This example shows how to search for the share of Ge replaced by Pb that brings the maximum gap near the Fermi level of GeO2 (rutile) to 2.07 eV, within 0.06 eV. Each run is an r2SCAN calculation in the unnamed code. Runs are possible at 0, 6.25, 12.5 and 25 %, and at no other settings in between or beyond these.

The first run, at 12.5 %, gives 1.73 eV. Since the result is too low and one point tells us nothing about the direction, we add a run at 25 %. This gives 1.21 eV. Using a linear estimate based on the last two runs, the target should lie at about 4.3 %. We try 6.25 %, the nearest available setting, which gives 2.09 eV. This is within the tolerance, so the search ends here.

To sum up, the following table gathers the runs described so far, listed in the order in which they were done.

| share replaced (%) | max. gap near the Fermi level (eV) |
|---|---|
| 12.5 | 1.73 |
| 25 | 1.21 |
| 6.25 | 2.09 |